### Selecting from point defects in crystals that contain indium a crystal of given change in volume per atom

The question is which of 10 point defects in crystals that contain indium has a change in volume per atom of 2.882 %, to within 0.090 %. The change in volume per atom is calculated for one candidate at a time with GPAW at the PBE+D3(BJ) level.

For each candidate the distance to the site's neighbours has been computed before, and the results are set out here.

\begin{tabular}{lrrr}
\hline
candidate & crystal structure & defect & mean distance to neighbours (Å) \\
\hline
In4Se3S & P3m1 & 8.33\% Bi & 2.927 \\
InSe & P-6m2 & 25\% Bi & 2.992 \\
Ga2In6Se5S3 & Pm & 20\% Br & 2.812 \\
GaInTeSe & P3m1 & I-doped, cell of 32 atoms & 2.850 \\
Ga3InSe4 & P2\_1/m & Hg-doped, cell of 32 atoms & 2.639 \\
Ga3InS4 & P3m1 & Si-doped, cell of 32 atoms & 2.275 \\
GaInAsN & Pmm2 & 25\% Si, −2\% biaxial strain in the (100) plane & 2.423 \\
In4Te2SeS & P3m1 & Br-doped, cell of 32 atoms & 2.865 \\
Ga3InTeSe3 & P3m1 & Sb-doped, cell of 32 atoms & 2.818 \\
Ga3InTe2Se2 & P3m1 & 8.33\% Si & 2.565 \\
\hline
\end{tabular}

Earlier results for point defects in crystals that contain indium show that those with a larger distance to the site's neighbours mostly have a larger change in volume per atom, and this guides the choice of candidate.

1. The first candidate is I-doped GaInTeSe, whose change in volume per atom comes out at 0.557 %.
2. To raise the result, a candidate with a larger distance to the site's neighbours is needed, and InSe with 25% Bi (2.992 Å) is calculated next, giving 2.850 %.

The target of 2.882 % is matched to within the tolerance, and the search among the crystals stops here.